For BP (zinc blende), the share of B replaced by Ga was sought at which the volume per atom equals 16.37 Å³, within 0.50 Å³. The answer was obtained from PBE calculations in GPAW 26.7.0. No runs can be made at settings other than 0, 25, 50, 75 and 100 %.

At 25 %, the first run gave 13.98 Å³. Too low a value was obtained, and one run does not show which way to go. A second run at 75 % gave 18.59 Å³. From a straight line through the last two runs, the target is expected at about 51 %. The closest available setting is 50 %, and it gave 16.15 Å³. The target of 16.37 Å³ is met within the tolerance, so no further runs were needed.